Which of 9 crystals of space group P2_1 has a minimum direct gap of 5.508 eV, within 0.100 eV? The minimum direct gap is calculated for one candidate at a time with PBE in SIESTA.

The following table gives the known mean atomic mass of each candidate.

| candidate | mean atomic mass (u) |
|---|---|
| YTaO4 | 55.6 |
| SiCO4 | 17.3 |
| AlInBN3 | 32.4 |
| ScTaO4 | 48.3 |
| AlGaO3 | 28.9 |
| AlGaInN3 | 42.3 |
| AlPO4 | 20.3 |
| ZrTiO4 | 33.8 |
| ZrSiO4 | 30.6 |

Among crystals of space group P2_1, a higher mean atomic mass has in earlier results mostly gone together with a smaller minimum direct gap. The search draws on this tendency.

The search starts with AlGaInN3. The result is 1.588 eV.

This is too low, so a crystal with a lower mean atomic mass comes next. It is SiCO4, with a mean atomic mass of 17.3 u, and it gives 6.532 eV.

By a linear estimate from the last two results, the target corresponds to a mean atomic mass near 22.5 u. The closest remaining candidate is AlPO4 (20.3 u), which yields 5.570 eV.

AlPO4 meets the target of 5.508 eV with 5.570 eV, after three runs.